Using RPBE in SIESTA 5.4.2, we calculate the minimum direct gap of 10 crystals that contain selenium one at a time until we find one that reaches 1.34 eV within 0.10 eV. All crystal structures had first been relaxed with PBEsol, and the calculations were then carried out on those structures. For each candidate the mean atomic mass is already known, as the following table shows.

| candidate | structure | mean atomic mass (u) |
|---|---|---|
| Sr4Se3S | R-3m | 77.43 |
| MgCd3Se3S | R3m | 78.81 |
| Zn4Cd4Te7Se | P3m1 | 105.21 |
| HgSe2C2 | Pc | 76.51 |
| Pb2SeS | R-3m | 131.36 |
| ZnHgSeS | P3m1 | 94.25 |
| Hg3AsSe4I | P6_3mc | 124.39 |
| ZnSe2O5 | Pbcn | 37.91 |
| LiLaW2Se8 | I-4 | 95.44 |
| CdCu2SiSe4 | I-4 | 72.93 |

Within crystals that contain selenium, earlier results show that a smaller minimum direct gap is mostly found together with a higher mean atomic mass, and we let this guide the choice. For the first candidate, ZnSe2O5, the minimum direct gap comes to 2.99 eV. This is too high, so a crystal with a higher mean atomic mass is chosen next: MgCd3Se3S, with a mean atomic mass of 78.81 u. It gives 1.28 eV. That falls within the tolerance, so the search ends here with this crystal after two runs.